Calculations with r2SCAN in the unnamed code were used to locate the strain along [001] under uniaxial stress at which the maximum zone-centre phonon frequency without LO shift of MgSe (rock salt) came to 200 cm⁻¹, within 1 cm⁻¹. Only the settings 0, +1.2, +2.4 and +3.6 % were available for the calculations.

The first run, at 0 %, gave 183 cm⁻¹. Since the opening run at an outermost setting fell short of the target, the search continued on the one remaining side, with +2.4 %, which yielded 195 cm⁻¹. A linear estimate from the last two runs placed the target near +3.4 %. The run at +3.6 %, the closest available setting, yielded 200 cm⁻¹. This value fell within the tolerance, so the search was concluded after three runs.

The runs were performed in the sequence given in the following table.

```
strain (%)  max. phonon at Γ, no LO shift (cm⁻¹)
0                                            183
2.4                                          195
3.6                                          200
```